Which of the 14 films with (110) faces that contain ruthenium reaches a work function of 4.379 eV, within 0.030 eV? To answer this, PBEsol calculations in the unnamed plane-wave code are run for one candidate at a time. Each candidate's mean nearest-neighbour distance, known from earlier calculations, appears in the following table.

```
candidate          crystal structure                     film  mean nearest-neighbour distance (Å)
Al2CoRu(110)                  P4/mmm                    8.2 Å                               2.4642
Fe2NiRu(110)                  P4/mmm                    6.3 Å                               2.4301
Ti5Ru4W(110)                  P4/mmm                    8.6 Å                               2.5758
LiIn2Ru(110)                 Heusler                    9.1 Å                               2.7356
CoNiPtRu(110)                   P4mm                    5.6 Å                               2.4906
CoRu2Sn(110)                 Heusler                    6.5 Å                               2.5568
Ti4Al6Rh5Ru5(110)                  –  10 Å, Ti at the surface                               2.5431
Ta2CoRu(110)                  P4/mmm                    8.5 Å                               2.5182
VRu(110)                           –  13 Å, Ru at the surface                               2.5168
V3PtRu2(110)                       –  13 Å, Pt at the surface                               2.5457
Ru2Mo(110)                      C2/m                   10.5 Å                               2.5425
TiRu2Si(110)                 Heusler                   10.5 Å                               2.5258
Ru(110)                          fcc                    8.0 Å                               2.5403
TiNbPtRu(110)                      –   9 Å, Pt at the surface                               2.6064
```

For films with (110) faces that contain ruthenium, earlier results point to a link: a larger mean nearest-neighbour distance usually comes with a smaller work function. The search uses this as a guide.

A first calculation, for TiRu2Si(110), yields a work function of 4.442 eV. With the result too high, Ru(110) is chosen for its larger mean nearest-neighbour distance of 2.5403 Å. It yields 4.380 eV. That value lies close enough to 4.379 eV, and this crystal ends the search after two runs.